## Locating a wanted longitudinal speed of sound among crystals that contain tin

This entry identifies which of 12 crystals that contain tin has a longitudinal speed of sound of 4.249 km/s, within 0.100 km/s. It calculates the longitudinal speed of sound for one candidate at a time with PET-OMat-S in UPET 0.3.1.

The following table lists the mean atomic mass of each candidate, which is already known.

```
candidate,structure,mean atomic mass (u)
Ga4Co6GeSn3,C2,75.80
Ru3Sn2,R-3m,108.13
Sc2Ag2Sn,P4/mbm,84.87
Si3Ge2SnC2,P3m1,46.53
Fe2SnPbO6,R3,53.36
InNi2Sn,Heusler,87.73
Cs2SnPbI3Cl3,Pmmm,107.88
Si2Ge3SnN8,Imm2,36.06
LaYRh6Sn4,P6/mmm,110.01
SiSn,I2_12_12_1,73.40
Au5Pd3Sn8,P-3m1,140.86
Si10GeSn8C,P1,65.76
```

For crystals that contain tin, earlier results link a higher mean atomic mass to a lower longitudinal speed of sound in most cases. The choice of the next candidate follows this trend. SiSn comes first and gives 4.702 km/s. The result exceeds the target. The search moves to a higher mean atomic mass and takes Sc2Ag2Sn (84.87 u), which gives 4.295 km/s. This crystal is the one the search looks for, so the search stops here.